### Tuning the density of NiPdSi2 (P2_1/m) by biaxial strain in the (001) plane

The aim is the biaxial strain in the (001) plane at which NiPdSi2 (P2_1/m) has a density of 7.059 g/cm³, within 0.010 g/cm³. Runs with PBEsol in VASP are used to find it. Runs are available only at -1.5, -0.75, 0, +0.75 and +1.5 %.

The run at +0.75 % comes first and gives 6.861 g/cm³.

So far the value was too low. The next setting, 0 %, lies on the side indicated by the fact that stretching a crystal usually lowers its density. Its result was 6.927 g/cm³.

A linear estimate points to roughly −1.50 %, so the next run is at the nearest setting, −1.5 %. It gives 7.057 g/cm³.

The target of 7.059 g/cm³ is met within the tolerance, and the search is complete.